Among 15 crystals that contain phosphorus, one is sought whose band gap equals 2.05 eV to within 0.05 eV. Calculations with HSE06@PBE in GPAW are made for a single candidate at a time. Each structure had already been relaxed with PBE, and these calculations were performed on the resulting geometries.

The candidates, with their previously known mean atomic masses, are these:

```json
[
  {"candidate": "CdHgPCl", "structure": "Pmm2", "mean atomic mass (u)": 94.86},
  {"candidate": "Al5InAsP5", "structure": "R3", "mean atomic mass (u)": 39.96},
  {"candidate": "Al2Ga2AsP3", "structure": "Pm", "mean atomic mass (u)": 45.16},
  {"candidate": "Bi6Sb2AsPCl2O8", "structure": "P1", "mean atomic mass (u)": 90.11},
  {"candidate": "Ga4As3P", "structure": "I-42m", "mean atomic mass (u)": 66.83},
  {"candidate": "Ga3P2N", "structure": "Cc", "mean atomic mass (u)": 47.52},
  {"candidate": "Al4SbAs2P", "structure": "P-42m", "mean atomic mass (u)": 51.31},
  {"candidate": "Zn2GeP2I2", "structure": "C2", "mean atomic mass (u)": 74.16},
  {"candidate": "Ga6As5P", "structure": "Cm", "mean atomic mass (u)": 68.66},
  {"candidate": "Al4Ga2InAs6P", "structure": "Cm", "mean atomic mass (u)": 60.19},
  {"candidate": "Al6AsP5", "structure": "P3m1", "mean atomic mass (u)": 32.64},
  {"candidate": "Al5GaP6", "structure": "P3m1", "mean atomic mass (u)": 32.54},
  {"candidate": "Al3GaInAs3P2", "structure": "Cm", "mean atomic mass (u)": 55.22},
  {"candidate": "Ga3As2P", "structure": "I-4m2", "mean atomic mass (u)": 65.00},
  {"candidate": "K4ZnAsP", "structure": "R3m", "mean atomic mass (u)": 46.81}
]
```

In earlier work on crystals that contain phosphorus, those with a higher mean atomic mass were mostly found to have a smaller band gap. Candidates are picked with this in mind.

The search starts with Al5GaP6, which gives 2.26 eV. This is too high, so a crystal with a higher mean atomic mass comes next: Al5InAsP5, whose mean atomic mass is 39.96 u. It gives 2.59 eV. The result for Al5InAsP5 moved away from the target, against the rule of thumb, so the mean atomic mass is evidently not the only factor. The search continues. Since the result is above the target, Al4Ga2InAs6P is chosen next for its higher mean atomic mass of 60.19 u. Its result is 1.65 eV. A straight line through the two most recent results gives an estimated mean atomic mass of 51.58 u for the target. Al4SbAs2P, whose mean atomic mass of 51.31 u is the nearest available, gives 1.26 eV. The rule of thumb fails for Al4SbAs2P, whose result lies further from the target, so the mean atomic mass cannot be all that matters. The search continues from here. Since the result is below the target, Al2Ga2AsP3 is chosen next for its lower mean atomic mass of 45.16 u. Its result is 2.05 eV. That matches the target of 2.05 eV to within tolerance, so this crystal is the one sought, found after five runs.